The question is which of 15 films that contain silicon has an ionisation energy of 5.54 eV, within 0.10 eV. The ionisation energy is calculated with PBEsol in VASP, one candidate at a time.

Here are the mean nearest-neighbour distances of the candidates, taken from calculations done before:

| candidate | crystal structure | film | mean nearest-neighbour distance (Å) |
|---|---|---|---|
| TiSiO4(110) | Imm2 | 9.7 Å | 1.6529 |
| SnSiO4(100) | I-4 | 7.9 Å | 1.6844 |
| ZrSiSO3(110) | – | 9 Å, S at the surface | 1.8007 |
| Si4SnC(100) | Imm2 | 3.6 Å | 2.0941 |
| MgSiO3(001) | C2/m | 22.1 Å | 1.7008 |
| MgSiP2(110) | I-42d | 12.2 Å | 2.2921 |
| Zr3Si3Br2N6F4(010) | – | 7 Å, Br at the surface | 1.8170 |
| CdSiCS(11-20) | P3m1 | 8.3 Å | 2.0322 |
| CaAl2Si2(11-20) | P-3m1 | 4.1 Å | 2.5596 |
| NbSiC2(11-20) | P6_3mc | 6.4 Å | 1.8776 |
| LiInSi2O6(001) | C2/c | 7.6 Å | 1.6934 |
| Si5S2O8(100) | – | 10 Å, S at the surface | 1.8113 |
| CaLi2SiO4(100) | I-42m | 10.1 Å | 1.7939 |
| Si3PbC4(11-20) | P3m1 | 6.5 Å | 1.8189 |
| Sc2TiSiO7(010) | Cm | 8.7 Å | 1.7733 |

What helps in picking candidates is that, for films that contain silicon, earlier results mostly pair a larger mean nearest-neighbour distance with a lower ionisation energy.

1. The calculation for SnSiO4(100), the first candidate, gives 8.42 eV.
2. That is too high, so the next candidate should have a larger mean nearest-neighbour distance: MgSiP2(110), with 2.2921 Å. It gives 5.47 eV.

So this crystal is the one, found after two runs.